Among 14 films that contain nitrogen, one with a density of states near the Fermi level of 0.562 states/eV per atom is sought, within 0.010 states/eV per atom. The candidates are calculated one by one with PBEsol in VASP 6.6.1.

Earlier calculations give the mean nearest-neighbour distance for every candidate. They are listed here.

```
candidate         crystal structure                    film  mean nearest-neighbour distance (Å)
Ta2WAsN2(10-10)                   –  9 Å, As at the surface                               2.1520
ZrMoN2(11-20)                 P-6m2                   4.5 Å                               2.0389
ZrTi4N5(001)                   Immm                  22.8 Å                               2.0795
Zr2Hf2C3N(11-20)               R-3m                   6.5 Å                               2.1363
Ta2WPN2(10-10)                    –   9 Å, P at the surface                               2.1258
Zr2HfCN2(010)                  Imm2                   6.9 Å                               2.2237
Ta2VN3(10-10)                     –   8 Å, V at the surface                               2.1100
Ti2Nb3CN4(010)                 Immm                   4.3 Å                               2.1127
CaMgTa2N4(110)                    –  9 Å, Ca at the surface                               2.1152
ZrHf2CN2(110)                  I4mm                   6.8 Å                               2.2111
ZrN(001)                  rock salt                   9.1 Å                               2.2025
Ta3CN2(010)                    Amm2                  18.3 Å                               2.0653
HfTi4N5(010)                   Immm                   4.3 Å                               2.0642
Ti2V2CN(100)                   C2/m                   6.8 Å                               1.9765
```

Among films that contain nitrogen, a larger mean nearest-neighbour distance usually goes with a lower density of states near the Fermi level. The search uses this to pick the next candidate. For Ta2VN3(10-10), the first candidate, the density of states near the Fermi level is 0.607 states/eV per atom. The value exceeds the target. The search moves to a larger mean nearest-neighbour distance. Ta2WPN2(10-10) has 2.1258 Å and gives 0.562 states/eV per atom. This crystal meets the target. No further candidates were checked.